This work finds, by HSE06@PBE calculations with GPAW, the biaxial strain in the (001) plane for which the minimum direct gap of ZrSO (P4/nmm) equals 1.90 eV to within 0.01 eV. Crystal structures were relaxed beforehand with PBE. Runs are available at -1.5, -0.75, 0, +0.75 and +1.5 % and at no intermediate values.

Starting from 0 %, the result is 1.88 eV. This is too low, and one run does not indicate the direction, so a second run at −1.5 % follows. It gives 1.76 eV. Going back the other way to +0.75 % gives 1.94 eV. Between the adjacent settings 0 % and +0.75 %, the results enclose the target of 1.90 eV. Neither lies within the tolerance, however. The best available setting is 0 %, giving 1.88 eV. A linear estimate puts the target at roughly +0.25 %.